**Pressure as a control parameter for the mean nearest-neighbour distance of Cu2O (Pn-3m)**

For Cu2O (Pn-3m), the pressure is varied until the mean nearest-neighbour distance comes within 0.003 Å of 1.828 Å, with each setting calculated in Quantum ESPRESSO at the PBEsol level. Only the settings 0, 5, 10, 15 and 20 GPa are available for runs.

A first calculation at 20 GPa yields 1.761 Å.

The value obtained so far is too low. Since pressure usually brings the atoms closer together, the next run is made with 10 GPa, which gives 1.791 Å.

A linear estimate places the target at about -2.3 GPa. Since 0 GPa is the nearest setting available, the next run is made there, with a result of 1.829 Å.

This result is accepted as within the tolerance, and the search is concluded.